The shear modulus of 12 crystals that contain arsenic is calculated one by one with PET-OMat-S+D3(BJ) in UPET until one comes to 33 GPa within 1 GPa.

The table lists the formation energy of every candidate, taken from earlier calculations.

| candidate | structure | formation energy (eV/atom) |
|---|---|---|
| AlGaInAs3 | Cm | −0.27 |
| Si2AsP | Cm | −0.09 |
| AlInSbAs | Pm | −0.13 |
| AlIn3Sb3As | R3m | −0.07 |
| Ga5Sb2AsP2 | P1 | −0.23 |
| AlGa2As3 | Cm | −0.33 |
| In4AsP2N | R3m | −0.02 |
| Ga12BiSb2As3P6 | P1 | −0.22 |
| Al4GaAs5 | R3m | −0.39 |
| Al4SbAsP2 | Pm | −0.35 |
| AlB5As3N3 | C2 | −0.16 |
| GaIn2As3 | I-4m2 | −0.19 |

In earlier results for crystals that contain arsenic, those whose formation energy is higher mostly have a lower shear modulus. The selection follows this rule, restricted to crystals that contain arsenic. The first candidate is Al4GaAs5, with a shear modulus of 40 GPa. Too high: the search moves to a higher formation energy, choosing AlGaInAs3 (−0.27 eV/atom). The result is 32 GPa. This crystal is the one that was looked for. No further candidates are checked.